### Searching among crystals of space group Imm2 that contain phosphorus for a given bulk modulus

The task was to find which of 13 crystals of space group Imm2 that contain phosphorus had a bulk modulus of 102 GPa, within 5 GPa. The bulk modulus was calculated with PET-OMAD-S in UPET 0.3.1 for one candidate at a time.

Earlier calculations had given the volume per atom for each candidate, as shown in the following table.

| candidate | volume per atom (Å³) |
|---|---|
| Al2BP3 | 17.14 |
| In7Sb3As3P | 30.41 |
| TiWAsP | 15.18 |
| Al2InP3 | 21.94 |
| AlB2P3 | 14.08 |
| In3Sb2P | 31.18 |
| Ga2BAs2P | 18.33 |
| AlGa2As2P | 21.88 |
| Al5P4N | 17.97 |
| In2BAsP2 | 20.75 |
| Al3Sb2P | 25.82 |
| B5P3N2 | 9.11 |
| Ga3Sb2P | 25.32 |

For crystals of space group Imm2 that contain phosphorus, earlier results had shown that a larger volume per atom mostly went with a lower bulk modulus. The next candidate was chosen with this in mind.

For the first candidate, Al5P4N, the bulk modulus was 94 GPa. Since the result was below the target, I moved to a smaller volume per atom and took TiWAsP (15.18 Å³). This gave 179 GPa. A linear estimate from the last two results placed the target at a volume per atom of about 17.71 Å³. The nearest candidate left was Al2BP3 (17.14 Å³), which gave 100 GPa. This was the crystal that was being looked for, so the search ended.